# Selecting from crystals of four elements by longitudinal speed of sound

Among 10 crystals of four elements, which has a longitudinal speed of sound of 5.3 km/s, within 0.1 km/s? To find out, we calculated the longitudinal speed of sound of one candidate at a time with MACE-MPA-0 in MACE. Earlier calculations give the mean nearest-neighbour distance of every candidate. These values are collected in the table below.

```
candidate,structure,mean nearest-neighbour distance (Å)
In2GeSnO7,Cm,1.91
FeCoNi4Pt6,I4/mmm,2.65
SnSbClO2,Cmcm,2.41
In2Ag8AuSb,Amm2,2.93
Ca8Bi3SbO2,Amm2,2.74
TiAl3Co3W,R-3m,2.59
TiTaRuW,F-43m,2.74
BaSr2Nb3O9,P-3m1,2.21
Y2Sc4As3Te3,P-1,2.80
TiRuPb2O6,P4/mmm,2.14
```

The choice is guided by earlier results for crystals of four elements: those with a larger mean nearest-neighbour distance mostly have a lower longitudinal speed of sound.

The search begins with FeCoNi4Pt6. Its longitudinal speed of sound is 4.6 km/s.

Since the result is too low, we moved to a smaller mean nearest-neighbour distance and calculated SnSbClO2 (2.41 Å), obtaining 3.7 km/s.

Here the rule of thumb does not hold: SnSbClO2 moves the result away from the target. Other factors besides the mean nearest-neighbour distance evidently matter, and the search continues. Since the result is too low, we moved to a smaller mean nearest-neighbour distance and calculated In2GeSnO7 (1.91 Å), obtaining 5.2 km/s.

That matches the target of 5.3 km/s, so this is the crystal sought, found after three runs.